## Tuning the minimum direct gap of WSnO5 (Pmn2_1) through the pressure

The question is at what pressure the minimum direct gap of WSnO5 (Pmn2_1) equals 1.41 eV, give or take 0.01 eV. Each run is an r2SCAN calculation in VASP 6.6.1. The choice is limited to 0, 3, 6 and 9 GPa. Settings in between can't be run.

The first run, at 0 GPa, gives 1.51 eV. We started at the end of the range, and the result came out too high. That leaves settings on one side only. Next is 3 GPa, which gives 1.47 eV. That step went the right way but not far enough, so the next run is further on, at 6 GPa. It gives 1.44 eV. Going by a straight line through the last two results, the target should be near 9.0 GPa. At 9 GPa, the nearest setting, we get 1.41 eV. Close enough to the target of 1.41 eV. The search ends after four runs.

Every calculation mentioned above appears below, in running order.

| pressure (GPa) | minimum direct gap (eV) |
|---|---|
| 0 | 1.51 |
| 3 | 1.47 |
| 6 | 1.44 |
| 9 | 1.41 |